Which pressure gives ZrHfO4 (Cmmm) a lattice parameter c of 3.165 Å, within 0.001 Å? To find out, we ran LDA calculations in Quantum ESPRESSO at several settings. The calculations are restricted to the following settings: 0, 4, 8 and 12 GPa.

The first run, at 0 GPa, gives 3.193 Å.

Because pressure usually shortens the lattice parameters, a result that is too high tells us which side of the range to try next. We therefore choose 8 GPa and obtain 3.173 Å.

Drawing a straight line through the two most recent points gives roughly 11.2 GPa for the target. The closest setting we can use is 12 GPa, and it yields 3.164 Å.

This is within the tolerance, so 12 GPa is the answer, with a value of 3.164 Å.